For TiPt (CsCl type) we search for the pressure that gives a maximum zone-centre phonon frequency without LO shift of 165 cm⁻¹ within 1 cm⁻¹. Each run is a PBEsol calculation in Quantum ESPRESSO. Calculations can be done at 0, 3, 6 and 9 GPa, and at no other setting.

A first calculation at 6 GPa yields 168 cm⁻¹. Too high, but one point says nothing about the direction. A second run at 0 GPa gives 152 cm⁻¹. With the target bracketed by the runs at 0 GPa and 6 GPa, 3 GPa is the natural next choice. It gives 161 cm⁻¹. We stop here with no setting that works. The results for 3 GPa and 6 GPa lie on either side of 165 cm⁻¹, and these two settings are next to each other, so there is nothing in between to try. Neither is within the tolerance. The closest is 6 GPa, giving 168 cm⁻¹, and a straight line between the two results crosses the target at about 4.7 GPa.